Here we're looking for the share of Se replaced by Sb that gives ZrHf2Te2Se4 (C2/m) a density of states near the Fermi level of 0.261 states/eV per atom, within 0.010 states/eV per atom. The calculations are done with LDA in GPAW. The atomic positions and cells were relaxed with PBE+D3(BJ) first. We can only run it at 0, 8.33, 12.5 and 25 %, so those are the settings to pick from.

First try: 0 %, which gives 0.233 states/eV per atom. Too low on the first try, and that was at the end of the range, so there is nothing further in that direction. We go to 12.5 %, which comes out at 0.322 states/eV per atom. With the target between the runs at 0 % and 12.5 %, 8.33 % is the natural next step. It gives 0.296 states/eV per atom. At this point there's nothing left to try: 0 % and 8.33 % are neighbours, 0.261 states/eV per atom lies between their results, and both are outside the tolerance. The nearer one is 0 %, giving 0.233 states/eV per atom. A linear estimate places the target at about 3.7 %.